This search looks for the pressure that brings the density of Cr2FeRuN (P4/mmm) to 8.43 g/cm³, to within 0.01 g/cm³, using SevenNet-l3i5 in SevenNet 0.13.0. Because runs can only be performed at 0, 1.5, 3 and 4.5 GPa, the question comes down to choosing among these settings.

The search begins at 0 GPa, where the result is 8.34 g/cm³. It is known that pressure raises the density. Since the value found so far is too low, the search shifts accordingly to 3 GPa, where the result is 8.53 g/cm³. On a linear estimate, the target lies at about 1.4 GPa. The nearest setting that can be used is 1.5 GPa, and it gives 8.43 g/cm³. This result is close enough to the target of 8.43 g/cm³, and the search stops.